### Which of the crystals of space group P4_2/mnm has the wanted lattice thermal conductivity at 300 K

Among 8 crystals of space group P4_2/mnm, we search for a lattice thermal conductivity at 300 K of 33 W/(m K), with a tolerance of 3 W/(m K). The lattice thermal conductivity at 300 K is calculated for one candidate after another, with r2SCAN in VASP.

The mean atomic mass of each candidate is already known. It is listed below.

```
candidate  mean atomic mass (u)
MgSe                       51.6
AlP                        29.0
MgTe                       76.0
MgO                        20.2
AlAs                       51.0
AlN                        20.5
MgS                        28.2
AlSb                       74.4
```

I used a trend from earlier results for crystals of space group P4_2/mnm. In these, a higher mean atomic mass mostly comes with a lower lattice thermal conductivity at 300 K.

For MgO, the first candidate, we get 81 W/(m K). That value is too high. We move to a higher mean atomic mass and take AlP, whose mean atomic mass is 29.0 u. The result is 54 W/(m K). This is too high. So we pick a crystal with a higher mean atomic mass: AlAs, with 51.0 u. It gives 34 W/(m K). The value is close enough to 33 W/(m K). This crystal is the answer.